We wish to know the share of Sb replaced by As at which the density of GaAlSb2 (P-4m2) comes to 4.74 g/cm³, give or take 0.02 g/cm³. Calculations with PBEsol, carried out in VASP, will settle the question. The settings at which a run can be made are 0, 25, 50, 75 and 100 %, and none besides.

At 100 % the calculation gives 4.49 g/cm³. With the first run made at a limit of the range and its value too low, settings on only one side are left for consideration. 75 % is selected next. The result is 4.62 g/cm³. From a linear estimate, about 52 % should hit the target. The closest available setting is 50 %, and its result is 4.74 g/cm³. This lies within the tolerance, so we are finished after three runs.